**Which thickness of a film with (110) faces gives CdSe (zinc blende) the electron affinity I want**

To find the thickness of a film with (110) faces at which the electron affinity of CdSe (zinc blende) comes to 3.525 eV, give or take 0.030 eV, I did a series of HSE06@PBE runs in GPAW. All structures come from an earlier relaxation with PBEsol. I have 4.3, 6.5, 8.6 and 10.8 Å to choose from when setting up runs, and nothing in between.

I began with 10.8 Å and got 4.159 eV. The next run uses 6.5 Å and gives 3.863 eV. I chose it because the first run, made at the extreme setting, gave a result that was too high, so only settings on one side were left. Right direction, not far enough yet. Next is 4.3 Å, giving 3.538 eV. That is close enough to 3.525 eV, so I ended the search here.